At which strain along [100] under uniaxial stress does the density of Ga3In2Sb5 (Imm2) reach 5.67 g/cm³, within 0.01 g/cm³? We answer this with PET-MAD-S 1.6 calculations in UPET 0.3.1. Keep in mind that runs are possible only at -3.6, -2.4, -1.2 and 0 %.

Our first calculation is at 0 %. It gives 5.57 g/cm³.

At this point the value is too low. Recall that stretching a crystal usually lowers its density. Following this, we move to -2.4 %, which gives 5.63 g/cm³.

Fitting a straight line through the last two results gives about -4.0 %. The next run is at -3.6 %, as close as we can get, and it gives 5.67 g/cm³.

Since this lies within the tolerance, we stop here.